## Screening crystals that contain lead by mean nearest-neighbour distance

Among 10 crystals that contain lead, the task is to find one with a mean nearest-neighbour distance of 2.91 Å, within 0.04 Å. Candidates were run with PBE in GPAW, one by one. The table below gives the mean atomic mass of each candidate, which is known beforehand.

```
candidate      structure  mean atomic mass (u)
ZnPbSbP             Pmm2                 106.3
Hg2Pb        cubic Laves                 202.8
CdAg2Pb             Pmm2                 133.8
TiSiPb2O6         P4/mmm                  58.6
SnPbO3               R32                  74.8
Sr2TiPbO6           P4mm                  52.6
GeSnPbC             Pmm2                 102.6
Nb2Ge3Pb4C3         P3m1                 105.7
Si6GePb             P3m1                  56.0
La2AgAu4Pb          R-3m                 172.6
```

For crystals that contain lead, previous calculations suggest a simple rule: where the mean atomic mass is higher, the mean nearest-neighbour distance is mostly larger. The next candidate is picked accordingly.

The search begins with Nb2Ge3Pb4C3, which gives 2.46 Å. Too low, so we looked for a higher mean atomic mass. The choice is La2AgAu4Pb, whose mean atomic mass is 172.6 u, and the result is 3.07 Å. The result lies above the target. We therefore moved to a lower mean atomic mass and tried CdAg2Pb (133.8 u), which gives 3.01 Å. Above the target, so the search turns to a lower mean atomic mass. For ZnPbSbP, with a mean atomic mass of 106.3 u, the result is 2.56 Å. The search ends without a crystal to report. Its rule and the results so far say the mean atomic mass should lie between 106.3 u and 133.8 u, yet every candidate left untried falls outside that range. The nearest result was 3.01 Å, for CdAg2Pb. The target had been 2.91 Å, and four runs were made in total.